# Protocol: finding a chosen band gap within a set of crystals that contain magnesium

This experiment searches 12 crystals that contain magnesium for a band gap of 2.16 eV, allowing 0.09 eV either way. Each candidate is calculated separately with PBEsol, using VASP 6.6.1.

Before the search starts, the formation energy of the candidates is already available from earlier calculations. The values are collected here.

```
candidate           formation energy (eV/atom)
MgZn3Te4 (P3m1)                        −0.4881
MgPbS2 (R3m)                           −0.8145
Mg3SeS2 (P31m)                         −1.3499
Mg2HfTiO6 (Pmm2)                       −2.8914
MgPb2Se2S (P3m1)                       −0.7646
Mg2GaAgS4 (Pmn2_1)                     −0.9723
MgZnCd2Se4 (R3m)                       −0.7329
Mg5Cd2O7 (R-3m)                        −2.2831
Mg2Cd4Te5Se (Pmm2)                     −0.5482
MgIn2O4 (spinel)                       −1.9739
LiMg14Ti (Amm2)                         0.0546
MgCd4S5 (I-4m2)                        −0.7776
```

Among crystals that contain magnesium, a higher formation energy has mostly gone together with a smaller band gap in earlier results. The search uses this as a guide. Starting with Mg2HfTiO6, the calculated band gap is 2.59 eV. Because the last result exceeds the target, Mg5Cd2O7 is taken next for its higher formation energy of −2.2831 eV/atom. Its result is 2.16 eV. This crystal is the one that was looked for, so the search ends here.